This record follows a search for the pressure that brings the band gap of GaCuO2 (R-3m) to 0.991 eV, within 0.010 eV. All runs used PBEsol in VASP 6.6.1. Calculations are available only at the following settings: 0, 2.5, 5 and 10 GPa.

At 10 GPa, the first run gives 1.168 eV.

With the first run at the edge of the range and its value too high, there is just one direction left. We continue with 2.5 GPa and obtain 0.995 eV. At 2.5 GPa we get 0.995 eV, which is close enough to 0.991 eV. The search is finished after two runs.